In this example we ask which of 14 crystals of three elements has a minimum direct gap of 1.814 eV, within 0.100 eV. The minimum direct gap is calculated for one candidate at a time, using r2SCAN in the unnamed plane-wave code. Earlier calculations have already given the volume per atom of every candidate. These values are collected in the following table.

| candidate | structure | volume per atom (Å³) |
|---|---|---|
| Y3In2N5 | R-3m | 13.8 |
| HfCdO3 | R3c | 12.8 |
| ZnIn2Se4 | I-4 | 27.5 |
| Ga3AlN4 | Pm | 11.1 |
| Zr3N2O3 | Cmcm | 14.3 |
| HgSO4 | F-43m | 25.0 |
| In6AsP5 | C222 | 26.2 |
| Ge2SnC3 | Imm2 | 13.2 |
| MgZn2Te3 | Cm | 30.3 |
| Al3As2P | P3m1 | 22.1 |
| LiTaO3 | cubic perovskite | 12.1 |
| Sc3In2N5 | R-3m | 11.9 |
| MgGeSe3 | R-3 | 22.5 |
| Sc3Al2N5 | C2/m | 10.2 |

Within crystals of three elements, earlier results show that the minimum direct gap is mostly smaller when the volume per atom is larger. This observation guides the choice that follows.

1. Our starting candidate is HfCdO3, whose minimum direct gap is found to be 3.063 eV.
2. This is too high, so we next choose a crystal with a larger volume per atom: MgGeSe3, whose volume per atom is 22.5 Å³. It gives 0.424 eV.
3. We are below the target, so we look for a smaller volume per atom. The choice falls on Ge2SnC3, with 13.2 Å³, which gives 1.906 eV.

This crystal meets the target within the tolerance, which concludes the search.